Finding the biaxial strain in the (001) plane that gives Nb4N3 (I4/mmm) a chosen mean nearest-neighbour distance

Which biaxial strain in the (001) plane yields a mean nearest-neighbour distance of 2.148 Å (within 0.001 Å) for Nb4N3 (I4/mmm)? We answer with PBEsol calculations in VASP. The set of possible settings consists of 0, +1, +2 and +3 % and nothing in between.

At 0 %, the first calculation yields 2.155 Å.

We start at the end of the available settings, and the value comes out too high. The remaining settings all lie on one side, so we take +1 % next and find 2.148 Å.

With this run the target 2.148 Å is met within the tolerance. The search is complete after two runs.